For ScAl2In3N6 (P31m), the strain along [11-20] under uniaxial stress is sought at which the minimum direct gap comes to 2.20 eV (within 0.01 eV). The runs use HSEsol in the unnamed code. All calculations use structures relaxed earlier with PBE. The accessible settings are limited to -2.4, -1.6, -0.8 and 0 %.

At 0 % the first run gives 2.24 eV. An extreme setting was tried first, and its value is too high. The search therefore moves to the remaining side, starting with -0.8 %, which yields 2.20 eV. This matches the target of 2.20 eV within the tolerance, so the search ends after two runs.